Setting the band gap of Ba2TiPbO6 (Amm2) by varying the biaxial strain in the (001) plane

We determine the biaxial strain in the (001) plane at which Ba2TiPbO6 (Amm2) has a band gap of 0.19 eV. The tolerance is 0.03 eV. Calculations use PBE as implemented in VASP. Calculations are available only at -1.5, 0, +1.5 and +3 %.

Our first run uses 0 % and returns 0.58 eV.
This value is too high. One run does not show the direction, so we try +3 %. It gives 0.18 eV.
The target, 0.19 eV, is thus met within the tolerance. In total the search took two runs.